Objective: identify which of 14 crystals that contain sulfur has a mean nearest-neighbour distance of 2.367 Å, within 0.009 Å. The mean nearest-neighbour distance is calculated with rVV10 in VASP, one candidate at a time. For guidance, the already known mean atomic mass of the candidates is tabulated below.

```
candidate          mean atomic mass (u)
MgSnS2 (P4/mmm)                    51.8
Ge3SnSe2S2 (Pm)                    69.8
Ti2CrSe2S4 (P3m1)                  48.2
VS2 (P6_3mc)                       38.4
Zn2SeS (P-4m2)                     60.4
GeSnS2 (Pmn2_1)                    63.9
BeSnS2 (P-6m2)                     48.0
WMoS4 (P-6m2)                      68.0
ZnPbS2 (P3m1)                      84.2
WMoSe3S (P3m1)                     91.5
NbSn2S6 (P-3m1)                    58.1
GaTlSeS (P-6m2)                    96.3
Si2SeS3 (P-3m1)                    38.6
W4Te3S5 (Cm)                      106.5
```

Earlier results for crystals that contain sulfur show that a higher mean atomic mass mostly goes with a larger mean nearest-neighbour distance. This guides the choice among crystals that contain sulfur.

The search starts with Ti2CrSe2S4, which gives 2.449 Å. Since the value exceeds the target, Si2SeS3 is chosen next for its lower mean atomic mass of 38.6 u. Result: 2.371 Å. The target of 2.367 Å is met by this crystal, and the search stops here.